The question here is at which pressure the lattice parameter b of MgAg2 (Cmcm) reaches 4.809 Å, within 0.008 Å. We answer it with PBEsol calculations in GPAW. The settings we can run are 0, 4, 8 and 12 GPa, and those are the only ones available to us.

At 0 GPa, our first calculation comes out at 4.929 Å. The result is too high. It helps to recall that pressure usually shortens the lattice parameters. Following that, we try 4 GPa, which gives 4.865 Å.

A straight line through the two most recent points crosses the target at about 7.5 GPa. Running at the nearest setting, 8 GPa, gives 4.809 Å. That falls within the tolerance, so we are done.